**How the biaxial strain in the (111) plane changes the mean nearest-neighbour distance of TiRu (CsCl type)**

Which biaxial strain in the (111) plane gives TiRu (CsCl type) a mean nearest-neighbour distance of 2.6329 Å? We accept any result within 0.0050 Å. To find out, we run PBE calculations in CP2K 2026.2. Only the following settings can be chosen for a run: 0, +1.2, +2.4 and +3.6 %.

Let us start with 0 %. The result is 2.6730 Å.

The first run sat at one end of the range of settings, and its result came out too high. That leaves settings on one side only. The next run, at +2.4 %, gives 2.6167 Å.

From the last two runs, a linear estimate gives about +1.7 %. The nearest available setting is +1.2 %. It yields 2.6437 Å.

The settings +1.2 % and +2.4 % are neighbours. The target of 2.6329 Å lies between their results. Neither result is within the tolerance, though. The closer one is +1.2 %, with 2.6437 Å. A straight line between the two results reaches the target at about +1.7 %.